Search over biaxial strain in the (11-20) plane for a target volume per atom in AlCo6Mo (P-6m2)

The target is a volume per atom of 11.343 Å³ for AlCo6Mo (P-6m2), within 0.020 Å³. To find the biaxial strain in the (11-20) plane that gives it, runs with PBE in VASP were made. Only the following settings are available for the runs: -1.6, -0.8, 0, +0.8 and +1.6 %.

At 0 %, the first run gives 11.451 Å³. It is known that stretching a crystal usually gives it more volume. As the current value is too high, the next setting is -1.6 %, and it gives 11.275 Å³.

Drawing a straight line through the last two results puts the target near -0.98 %, so the next run is at -0.8 %. It gives 11.357 Å³. Since the result falls within the tolerance of the target, the search ends.